This memo describes a search for the biaxial strain in the (0001) plane at which Ge2Bi2Te5 (R3m) has a mean nearest-neighbour distance of 2.997 Å, with a tolerance of 0.001 Å. The calculations use rev-vdW-DF2 in VASP. Only the following settings can be evaluated: 0, +0.75, +1.5 and +2.25 %.

An initial run is made at 0 % and gives 2.990 Å.

The value so far is too low. Since stretching a crystal usually moves its atoms apart, the next run uses +1.5 %, which gives 3.005 Å.

The linear estimate based on the last two runs is approximately +0.70 %. The closest setting that can be used is +0.75 %, and it yields 2.997 Å.

The result is close enough to the target, and the search stops after three runs.